We seek the strain along [111] under uniaxial stress at which PbS (rock salt) has a band gap of 0.275 eV, to within 0.010 eV, and determine it with PBEsol calculations in GPAW with local orbitals. The structures used here are not relaxed with the present method but had been relaxed earlier with PBE. Only a discrete set of settings can be examined here, namely 0, +1.2, +2.4 and +3.6 %.

At 0 %, the starting point, the result is 0.427 eV. A value that is too high at the very edge of the range leaves only one side to search. Of the settings on that side, +2.4 % comes next. It gives 0.274 eV. This lies within the tolerance of the target, so the search ends after two runs.